Target: a lattice parameter c of 10.7399 Å for Si3Ge2SnC2 (Amm2), within 0.0100 Å. Calculations with SCAN in VASP search over pressure. Available settings for runs: 0, 1.5, 3 and 6 GPa, and none in between.

The search starts at 0 GPa and gets 10.8013 Å. It is known that pressure usually shortens the lattice parameters. With the current value too high, the next setting is 1.5 GPa, giving 10.7390 Å. This is within tolerance of the target, 10.7399 Å, and the search ends after two runs.